# Screening films that contain tin for a chosen electron affinity

The task is to find which of 15 films that contain tin has an electron affinity of 6.286 eV, within 0.080 eV. The electron affinity is calculated one candidate at a time with PBEsol in GPAW. Earlier calculations give the mean nearest-neighbour distance for every candidate, listed here:

<table>
<tr><th>candidate</th><th>crystal structure</th><th>film</th><th>mean nearest-neighbour distance (Å)</th></tr>
<tr><td>Sn2TeSe(11-20)</td><td>R-3m</td><td>8.7 Å</td><td>2.819</td></tr>
<tr><td>TiSnS4(110)</td><td>Imma</td><td>5.0 Å</td><td>2.345</td></tr>
<tr><td>HfSnO4(100)</td><td>Cmmm</td><td>6.8 Å</td><td>2.001</td></tr>
<tr><td>Ge2SnTe3(010)</td><td>Cm</td><td>6.4 Å</td><td>2.722</td></tr>
<tr><td>Ge2SnS3(11-20)</td><td>P3m1</td><td>5.8 Å</td><td>2.405</td></tr>
<tr><td>GeSnSeS(11-20)</td><td>R3m</td><td>8.0 Å</td><td>2.527</td></tr>
<tr><td>CdSnPbTe3(11-20)</td><td>P3m1</td><td>8.8 Å</td><td>2.900</td></tr>
<tr><td>SnPb5Se6(010)</td><td>C2/m</td><td>12.9 Å</td><td>2.851</td></tr>
<tr><td>Ge3Sn3S4O8(001)</td><td>–</td><td>8 Å, S at the surface</td><td>1.995</td></tr>
<tr><td>Sn2SeS3(110)</td><td>Imm2</td><td>5.2 Å</td><td>2.496</td></tr>
<tr><td>MgSn2Br6(10-10)</td><td>P-31m</td><td>12.3 Å</td><td>2.714</td></tr>
<tr><td>Sn2PbSe2S(10-10)</td><td>P-3m1</td><td>7.3 Å</td><td>2.735</td></tr>
<tr><td>GeSnO4(110)</td><td>I4_1md</td><td>9.2 Å</td><td>1.901</td></tr>
<tr><td>Ge3Sn2Te3S2(010)</td><td>Cm</td><td>8.3 Å</td><td>2.665</td></tr>
<tr><td>Sn2PbSe3(001)</td><td>–</td><td>9 Å, Sn at the surface</td><td>2.908</td></tr>
</table>

Earlier results for films that contain tin show that those with a larger mean nearest-neighbour distance mostly have a smaller electron affinity. That gives a sensible way to choose which candidate to try.

The first candidate is CdSnPbTe3(11-20), and its electron affinity comes out at 4.213 eV. The value is too low. Going to a smaller mean nearest-neighbour distance leads to HfSnO4(100) at 2.001 Å, which gives 5.973 eV. This is less than the target, which points toward a smaller mean nearest-neighbour distance. GeSnO4(110), with 1.901 Å, gives 6.340 eV. This crystal is the answer, since its result is within the tolerance of the target.